Using PBEsol in the unnamed code, we calculated the electronic permittivity for one candidate at a time in order to find which of 9 crystals that contain strontium reaches 6.274 within 0.100.

Values of minimum direct gap for each candidate, taken from earlier calculations, are listed below.

```
candidate	minimum direct gap (eV)
SrCa2F6 (P-3m1)	7.21
Sr3ZrSn2O9 (Pmm2)	2.27
SrCuTeF (P4/nmm)	1.43
Sr2HfSnO6 (Fm-3m)	4.01
SrO (P6_3/mmc)	2.61
Sr2LaNbO6 (Fm-3m)	3.12
Ba2SrO3 (Cmcm)	2.64
SrCaTi2O6 (I-42m)	2.25
SrZrO3 (I4/mcm)	3.75
```

Among crystals that contain strontium, earlier results show that a larger minimum direct gap generally goes with a lower electronic permittivity. This trend guided the choice of candidates.

Sr2HfSnO6 was calculated first, with an electronic permittivity of 4.269. To raise the value, a candidate with a smaller minimum direct gap was selected. SrCuTeF, with 1.43 eV, gave 6.931. Linear estimation from the two most recent results points to a minimum direct gap of about 2.07 eV. Among the remaining crystals, SrCaTi2O6, with 2.25 eV, is closest and gave 6.318. This crystal thus satisfies the target of 6.274 and concludes the search.